Pressure needed for the target density of In3Cu2Sn (Amm2)

This report tracks a search for the pressure that brings the density of In3Cu2Sn (Amm2) to 8.29 g/cm³ within 0.03 g/cm³, using PBEsol in SIESTA. The available settings are limited to 0, 1.5, 3 and 4.5 GPa.

The first run, at 0 GPa, gives 8.01 g/cm³. It is known that pressure raises the density. With the value too low, the next setting is 1.5 GPa, and it gives 8.19 g/cm³. A straight line through the last two runs reaches the target at about 2.3 GPa. The nearest available setting, 3 GPa, gives 8.35 g/cm³. No setting meets the target. 1.5 GPa and 3 GPa are neighbours and bracket 8.29 g/cm³, yet both miss the tolerance. Closest: 3 GPa, at 8.35 g/cm³. Linear interpolation places the target near 2.4 GPa.